At which biaxial strain in the (0001) plane does the volume per atom of Ti3Co3Si2Ge (P-6) reach 13.21 Å³, within 0.02 Å³? Calculations with CHGNet 0.3.0 in the chgnet package answer this. The data set covers -2, -1, 0, +1 and +2 % and no other settings.

At -1 %, the first run gives 13.26 Å³.
The value so far is too high. Since stretching a crystal usually gives it more volume, the next run uses -2 %. It gives 13.18 Å³.
There is no setting within the tolerance. The target, 13.21 Å³, lies between the results for -2 % and -1 %. No other setting falls between these two. Of the two, -2 % is closer, with 13.18 Å³. A linear estimate for the target is about -1.6 %.